Finding the biaxial strain in its plane for a target film height in Si3C5 (single layer)

The question is at which biaxial strain in its plane the film height of Si3C5 (single layer) reaches 3.33 Å, within 0.01 Å. Calculations with GFN1-xTB in tblite answer it. The only settings that can be computed are -1.6, -0.8, 0, +0.8 and +1.6 %.

The search starts at -0.8 %. The result is 3.43 Å. The first value lies above the target. One run cannot tell which way to move. A second run at 0 % gives 3.38 Å. The last two runs define a straight line. That line meets the target at about +0.80 %. The next run is at the nearest available setting, +0.8 %, and gives 3.34 Å. This value is close enough to 3.33 Å. The search ends after three runs.

All runs from this section appear in the table below. They are given in the order in which they were made.

| strain (%) | height (Å) |
|---|---|
| -0.8 | 3.43 |
| 0 | 3.38 |
| 0.8 | 3.34 |